**Worked solution: matching the volume per atom of LiAg (CsCl type) by choice of strain along [110] under uniaxial stress**

I search for the strain along [110] under uniaxial stress at which the volume per atom of LiAg (CsCl type) comes to 15.297 Å³, accepting a deviation of 0.005 Å³. Each run is an r2SCAN+D4 calculation in VASP 6.6.1. The settings available to me are -2, -1, 0, +1 and +2 %, and nothing in between.

The first run, at 0 %, gives 15.305 Å³. -2 % is the next setting I try, because the value is too high and stretching a crystal usually gives it more volume. It yields 15.264 Å³.

The target lies between the results at -2 % and 0 %, so I try -1 %, which lies between them. It gives 15.282 Å³. The results for -1 % and 0 % lie on either side of the target of 15.297 Å³, and there is no setting between them. Neither is within the tolerance. The closer one is 0 %, with 15.305 Å³. By linear interpolation the target corresponds to about -0.3 %.